**Selection of a crystal from crystals of space group P-3m1 by its minimum direct gap**

Target: a minimum direct gap of 3.09 eV, within 0.10 eV. Candidates: 12 crystals of space group P-3m1. Each is calculated in turn with HSE06@PBE in GPAW. The calculations used structures relaxed earlier with r2SCAN+D3(BJ). The following table gives each candidate with its mean atomic mass, known beforehand.

| candidate | mean atomic mass (u) |
|---|---|
| MgH2O2 | 11.66 |
| Ga2SeS | 62.62 |
| Al2SeS | 41.25 |
| ZrSnSe4 | 87.64 |
| In2SeS | 85.17 |
| ZrHf2S6 | 71.17 |
| MoSeS | 68.99 |
| Sn3Se4S2 | 81.79 |
| Mo2SeS3 | 61.18 |
| ZrMo2O8 | 37.37 |
| ZrHf4Se10 | 106.33 |
| SiH | 14.55 |

The choice of candidates relies on earlier results for crystals of space group P-3m1. There, the minimum direct gap mostly falls as the mean atomic mass rises. Those with a higher mean atomic mass mostly have a smaller minimum direct gap. MoSeS is calculated first. It gives 1.18 eV. The value lies below the target. So the next candidate should have a lower mean atomic mass. ZrMo2O8 is chosen, at 37.37 u. Its result is 5.02 eV. The last two results define a straight line. It reaches the target near a mean atomic mass of 53.26 u. Mo2SeS3 is the nearest candidate left, at 61.18 u. It gives 1.39 eV. By a straight line through the last two points, the target needs a mean atomic mass of about 50.03 u. Of the remaining crystals, Al2SeS is closest with 41.25 u. It yields 3.14 eV. Its value meets the target of 3.09 eV within the tolerance. The search stops with this crystal.